**Which share of In replaced by Ga brings InAs (rock salt) to the set density**

This search looks for the share of In replaced by Ga that brings the density of InAs (rock salt) to 6.42 g/cm³, within 0.02 g/cm³, using MACE-MPA-0 in MACE 0.3.16. The settings open to us are limited to 0, 25, 50, 75 and 100 %.

Run one is at 100 % and gives 6.34 g/cm³. First run at an end of the range: too low. Remaining settings all lie on one side, and 50 % is next, with 6.48 g/cm³. A straight line through the last two runs reaches the target at about 71 %. The nearest available setting is 75 %, which gives 6.39 g/cm³. No setting meets the target of 6.42 g/cm³. The results of 50 % and 75 %, neighbouring settings, lie on either side of it, but neither is within the tolerance. Closest is 75 %, with 6.39 g/cm³. A straight line between the two results reaches 6.42 g/cm³ at about 67 %.